Finding the biaxial strain in the (110) plane that gives SnO2 (rutile) a wanted density

For SnO2 (rutile), we look for the biaxial strain in the (110) plane that brings the density to 7.16 g/cm³, within 0.03 g/cm³. Each setting is calculated with PET-MAD-S 1.6, using UPET. Possible runs are restricted to the settings -2.4, -1.2, 0, +1.2 and +2.4 %.

Run 1 is at -1.2 %. It gives 7.04 g/cm³. Current value: too low. Because stretching a crystal usually lowers its density, the search moves toward -2.4 %. Result: 7.18 g/cm³. With this, the target 7.16 g/cm³ is met within the tolerance. The search is complete. An interpolation of the runs gives about -2.23 % for exactly 7.16 g/cm³.